Search among films with (110) faces by ionisation energy

Among 12 films with (110) faces, a crystal with an ionisation energy of 6.6 eV within 0.1 eV is sought. The ionisation energy is calculated for one candidate at a time, with PW91 in PySCF. All structures had previously been relaxed using PBEsol.

For each candidate, the band gap has been obtained in earlier calculations. The values are as follows.

```
candidate      crystal structure                     film  band gap (eV)
Cd2SeS(110)                    –    9 Å, S at the surface            1.5
AlP(110)             zinc blende                    5.8 Å            0.4
HgS(110)             zinc blende                   12.5 Å            0.5
BN(110)              zinc blende                    6.4 Å            2.3
CdS(110)             zinc blende                    8.2 Å            1.8
InTe(110)                   C2/m                    8.3 Å            0.4
SnS(110)               rock salt                   12.2 Å            0.6
AgCl(110)              rock salt                    3.8 Å            1.8
Ba3Pb2S5(110)                  –  11 Å, Pb at the surface            0.6
ZnSnAs2(110)               I-42d                    4.1 Å            0.9
AlAgS2(110)                I-42d                    9.9 Å            2.1
BaS(110)                       –  11 Å, Ba at the surface            1.6
```

For films with (110) faces, earlier results indicate that the ionisation energy is mostly higher where the band gap is larger. Candidates are chosen accordingly.

For CdS(110), the first candidate, an ionisation energy of 6.0 eV is obtained. With the result too low, BN(110) is calculated next, as its band gap of 2.3 eV is larger. The value obtained is 6.6 eV. This crystal is therefore the one sought, and the search ends after two runs.